## Search for a specified ionisation energy in films that contain aluminium

This section identifies which of 16 films that contain aluminium reaches an ionisation energy of 4.85 eV to within 0.08 eV. Each candidate is calculated in turn with r2SCAN in VASP. The band gap of each candidate is known from earlier calculations and is listed below.

```json
[
  {"candidate": "AlGa2AsP2(11-20)", "crystal structure": "P3m1", "film": "3.9 Å", "band gap (eV)": 2.2},
  {"candidate": "Al2GaAs3(11-20)", "crystal structure": "P3m1", "film": "10.1 Å", "band gap (eV)": 1.1},
  {"candidate": "Al2GaSb3(010)", "crystal structure": "Imm2", "film": "13.1 Å", "band gap (eV)": 0.8},
  {"candidate": "Al3Ga2Sb5(100)", "crystal structure": "Imm2", "film": "8.7 Å", "band gap (eV)": 1.0},
  {"candidate": "AlGa4Sb5(100)", "crystal structure": "Imm2", "film": "4.3 Å", "band gap (eV)": 1.3},
  {"candidate": "ScAlO3(11-20)", "crystal structure": "R-3", "film": "10.0 Å", "band gap (eV)": 4.0},
  {"candidate": "Al3Ga3Sb2As4(010)", "crystal structure": "Cm", "film": "12.5 Å", "band gap (eV)": 0.9},
  {"candidate": "Al4PN3(11-20)", "crystal structure": "P3m1", "film": "6.5 Å", "band gap (eV)": 1.9},
  {"candidate": "Al4Sb3As(11-20)", "crystal structure": "R3m", "film": "4.3 Å", "band gap (eV)": 1.9},
  {"candidate": "GaAlP2(11-20)", "crystal structure": "P3m1", "film": "9.6 Å", "band gap (eV)": 2.0},
  {"candidate": "YSc2AlInN5(010)", "crystal structure": "Imm2", "film": "6.9 Å", "band gap (eV)": 1.3},
  {"candidate": "AlIn2P2N(11-20)", "crystal structure": "P3m1", "film": "5.8 Å", "band gap (eV)": 0.9},
  {"candidate": "AlGa2As2P(010)", "crystal structure": "Imm2", "film": "7.9 Å", "band gap (eV)": 1.4},
  {"candidate": "AlGaIn2P4(010)", "crystal structure": "Cm", "film": "8.0 Å", "band gap (eV)": 1.7},
  {"candidate": "LuScAlN3(010)", "crystal structure": "Imm2", "film": "4.5 Å", "band gap (eV)": 1.5},
  {"candidate": "AlGa3InP5(11-20)", "crystal structure": "R3m", "film": "7.8 Å", "band gap (eV)": 1.6}
]
```

Earlier results for films that contain aluminium link a larger band gap to a higher ionisation energy in most cases, and the candidates are chosen accordingly.

1. For Al4Sb3As(11-20), the first candidate, the ionisation energy comes out as 5.53 eV.
2. Since the result exceeds the target, the next candidate has a smaller band gap. This is AlGa4Sb5(100) (1.3 eV), which gives 5.09 eV.
3. Drawing a straight line through the last two points gives a band gap of about 1.0 eV for the target. Al3Ga2Sb5(100), with 1.0 eV, is the nearest of those left and gives 4.96 eV.
4. Being above the target, the result calls for a smaller band gap. The next candidate, Al3Ga3Sb2As4(010) at 0.9 eV, gives 4.91 eV.

This matches the target of 4.85 eV, so the search ends with this crystal.